The question is this. Which of 16 crystals that contain barium has a minimum direct gap of 2.428 eV, within 0.200 eV? The minimum direct gap is calculated for one candidate at a time, with HSE06@PBE in GPAW 26.7.0. Before these calculations, all structures were relaxed with r2SCAN.

For every candidate, the mean atomic mass is already known. The table lists it.

```
candidate	structure	mean atomic mass (u)
Ba2TaBiO6	C2/m	76
BaZr2PbO6	I-42m	62
BaCaZrHfO6	F-43m	54
BaCO3	R3m	39
BaLiLaTeO6	F-43m	51
BaPbO3	Imma	79
BaSrZr2O6	Cmmm	50
BaIF	P4/nmm	94
BaTeF6	Fdd2	47
BaNb2Al2Pb3O12	I4mm	60
Ba4Te3S	Pm-3m	121
Ba2NF	P-3m1	77
BaNa2S2	P-3m1	49
Ba2ZrO4	I4/mmm	61
BaSnO3	cubic perovskite	61
BaSr3Nb2Al2O12	I4mm	42
```

Earlier results suggest a rule that holds for crystals that contain barium. Where the mean atomic mass is higher, the minimum direct gap is mostly smaller. We follow this rule in choosing candidates.

The search starts with BaSnO3, which gives 2.943 eV. The value is too high. A higher mean atomic mass is called for, so BaZr2PbO6 comes next (62 u). The result is 4.764 eV. The result for BaZr2PbO6 moved away from the target, against the rule of thumb. The mean atomic mass is not all that counts. The search continues. To bring the value down, we move to BaIF, which has a higher mean atomic mass (94 u). Its result is 4.994 eV. Against expectation, BaIF moved away from the target. The mean atomic mass is a useful guide, but not a complete one. We proceed. We continue with Ba4Te3S, whose mean atomic mass is higher at 121 u, because the last result is too high. This yields 2.387 eV. With this result the target is met. The search ends here.